## Crystals that contain zirconium: search for a prescribed effective electron mass

Among 12 crystals that contain zirconium, which one has an effective electron mass of 0.469 mₑ, to within 0.030 mₑ? Candidates are calculated one after the other with vdW-DF-cx in SIESTA 5.4.2. For all candidates, the minimum direct gap has already been calculated. The values are collected below.

| candidate | structure | minimum direct gap (eV) |
|---|---|---|
| LiZrAlPd | F-43m | 0.942 |
| BaZrO3 | cubic perovskite | 3.332 |
| ZrGeO4 | P-4m2 | 0.801 |
| ZrPCl | P-4m2 | 0.657 |
| ZrHf3O8 | I-42m | 4.372 |
| ZrHfPb2O6 | I4mm | 2.558 |
| ZrNCl | R-3m | 2.081 |
| ZrSiC2 | P6_3mc | 0.856 |
| ZrSnPb2O6 | I4mm | 2.609 |
| Rb2Zr2Au2PN3 | Fmm2 | 0.737 |
| ZrTi3N4Cl4 | Cmm2 | 0.801 |
| ZrHfCl8 | P2 | 3.462 |

The selection of candidates is guided by earlier results for crystals that contain zirconium, in which a larger minimum direct gap mostly goes with a larger effective electron mass.

Starting with ZrSnPb2O6, the result obtained is 0.317 mₑ. The value lies below the target. The search therefore moves to BaZrO3, whose minimum direct gap of 3.332 eV is larger, and obtains 0.480 mₑ. This crystal meets the criterion, and no further candidates need to be examined.